A target volume per atom among crystals of two elements

We searched 11 crystals of two elements for one with a volume per atom of 11.92 Å³, within 0.40 Å³, computing the volume per atom of each candidate in turn with vdW-DF3-opt1 in Quantum ESPRESSO.

For each candidate the mean atomic mass was known beforehand, as the table shows.

| candidate | structure | mean atomic mass (u) |
|---|---|---|
| Cu2Se | Pn-3m | 68.7 |
| BP | P6_3/mmc | 20.9 |
| SiGe | wurtzite | 50.4 |
| CaF2 | fluorite | 26.0 |
| BN | Fmm2 | 12.4 |
| MgC2 | C2/m | 16.1 |
| BAs | wurtzite | 42.9 |
| V3Ge | Pm-3n | 56.4 |
| HgSe | zinc blende | 139.8 |
| AlNi | CsCl type | 42.8 |
| Al7Cu | Fm-3m | 31.6 |

The choice is guided by earlier results for crystals of two elements, in which a higher mean atomic mass mostly came with a larger volume per atom.

1. The search began with CaF2, with a result of 13.24 Å³.
2. The value is above the target, and the next candidate therefore has a lower mean atomic mass. For MgC2, with 16.1 u, the result is 11.90 Å³.

This lies within the tolerance around the target of 11.92 Å³, so this crystal is the one sought, found after two runs.